We look for the share of Ga replaced by Al at which Ga8Te3Se3S2 (Pm) has an effective hole mass of 0.264 mₑ, within 0.006 mₑ, and run PBE+D3(BJ) calculations in GPAW to find it. A run is possible at 0, 25, 62.5, 87.5 and 100 %, and at no setting in between or beyond.

We start at 87.5 % and obtain 0.327 mₑ. Too high, but one run leaves the direction unknown. We therefore run at 100 %, which yields 0.332 mₑ. That step points the wrong way, so we try 62.5 %, on the other side, and obtain 0.305 mₑ. From a linear estimate through the last two points, the target lies near 6 %. We take 0 %, the nearest setting, and get 0.207 mₑ. Drawing a straight line through the last two results, we expect the target at about 36 %. The run at 25 %, the nearest option, yields 0.264 mₑ. With this result inside the tolerance, the search is complete.